We look for a crystal with a density of 8.3 g/cm³ within 0.3 g/cm³ among 12 crystals that contain aluminium. Each candidate gets its own PBEsol calculation in GPAW.

Each candidate comes with a known mean atomic mass, listed below.

| candidate | mean atomic mass (u) |
|---|---|
| Al5Sb2As3 (Imm2) | 60.3 |
| Al4Co2NiPt (P4/mmm) | 59.9 |
| NbAlOs2 (Heusler) | 125.1 |
| Al4Cu (I4/m) | 34.3 |
| GaAlAs2 (Pm) | 61.6 |
| AlIn2TlSbAs3 (Cm) | 100.9 |
| Rb2K2AlGa3H16 (Fmmm) | 20.9 |
| RbAlPBr (Cc) | 55.8 |
| Al2RhIr (P4/mmm) | 87.3 |
| V2AlRe (Heusler) | 78.8 |
| AlGaBi2 (R3m) | 128.7 |
| LaAl2InO6 (R32) | 40.4 |

To choose candidates, we use a trend from earlier results: among crystals that contain aluminium, a higher mean atomic mass mostly comes with a higher density. We start with LaAl2InO6, which gives 6.4 g/cm³. The result falls short of the target. Next comes Al4Co2NiPt, whose mean atomic mass is higher at 59.9 u, and it yields 8.2 g/cm³. The result satisfies the target 8.3 g/cm³, so the search ends here. It takes two runs.